I looked for a band gap of 4.344 eV, within 0.100 eV, among 13 crystals of three elements. Each candidate was calculated in turn, using PBE0@PBE in GPAW 26.7.0. The structures were relaxed with PBE+D3(BJ) before these calculations. Here are the candidates with their known mean atomic masses:

```
candidate         mean atomic mass (u)
In2SeS (P-3m1)                   85.17
Mo4Te3Se5 (P3m1)                 96.79
TaAsF8 (Cmmm)                    40.79
MoTeSe (P-3m1)                  100.84
Bi4Se3S3 (C2/m)                 116.90
WMoSe4 (C2/m)                    99.28
AlB7N8 (Cmm2)                    13.42
WSeS (P-3m1)                     98.29
GaInS2 (P-3m1)                   62.17
W4Se3S5 (Pm)                     94.38
HfSeS (Cm)                       96.51
Hf5Se2S8 (P-3m1)                 87.12
ZnSnO2 (Pmm2)                    54.02
```

I chose by mean atomic mass. In earlier results for crystals of three elements, crystals with a higher mean atomic mass mostly have a smaller band gap. WMoSe4 came first, with a result of 1.888 eV. The result was below the target. So I went to a lower mean atomic mass and chose ZnSnO2 (54.02 u). That gave 2.698 eV. That falls short. A crystal with a lower mean atomic mass should help, so I ran AlB7N8, whose mean atomic mass is 13.42 u. It gave 6.067 eV. Drawing a straight line through the last two points gives a mean atomic mass of roughly 34.18 u. TaAsF8, at 40.79 u, is the nearest one left. It gave 5.038 eV. I stopped the search after four runs. We were aiming at 4.344 eV, and the crystal did not turn up. From the results and the search rule, its mean atomic mass should be between 40.79 u and 54.02 u. There is no untried candidate in that range. The nearest result was for TaAsF8, at 5.038 eV.